## Finding the thickness of a film with (11-20) faces at which HfTiN2 (P-6m2) reaches a target mean nearest-neighbour distance

The question here is the thickness of a film with (11-20) faces at which the mean nearest-neighbour distance of HfTiN2 (P-6m2) comes to 2.03 Å, within 0.01 Å. It is answered by calculations with PBEsol in VASP. Calculations can be done at 4.5, 6.1, 7.6 and 9.1 Å and at no other setting.

The search begins at 4.5 Å, with a result of 2.00 Å.

A value that is too low at the outermost setting leaves a single direction open. The search therefore continues with 6.1 Å and obtains 2.03 Å. With this value the target of 2.03 Å is met, and no further run is needed.